# RuO2 (rutile): mean nearest-neighbour distance against biaxial strain in the (001) plane

The goal is a mean nearest-neighbour distance of 1.8486 Å for RuO2 (rutile), within 0.0020 Å. The setting varied is the biaxial strain in the (001) plane. Calculations use GFN1-xTB in tblite. Calculations are restricted to the settings -3, -2, -1 and 0 %.

The starting setting is 0 %. The calculated value there is 1.8874 Å. The value so far is too high. Since stretching a crystal usually moves its atoms apart, the next setting is taken from the side this points to. That setting is -1 %. It gives 1.8745 Å. The last two results define a straight line. This line meets the target at about -3.0 %. The next run uses the nearest setting, -3 %, and gives 1.8482 Å. The target of 1.8486 Å is reached within the tolerance. The search stops after three runs.